The strain along [11-20] under uniaxial stress needed for a set band gap of AlN (wurtzite)

For AlN (wurtzite), find the strain along [11-20] under uniaxial stress that gives a band gap of 3.94 eV, within 0.01 eV. Method PBE, program VASP. Runs are possible only at 0, +1, +2 and +3 %.

First run at 0 %: 4.06 eV. Value too high at the extreme setting of the first run. That leaves settings on one side only. Next: +2 %, giving 3.91 eV. The results at 0 % and +2 % straddle the target. +1 % lies between and gives 3.98 eV. No match. The target of 3.94 eV sits between the results for the adjacent settings +1 % and +2 %, both outside tolerance. +2 % is closest with 3.91 eV. A straight line between the two results meets the target at roughly +1.6 %.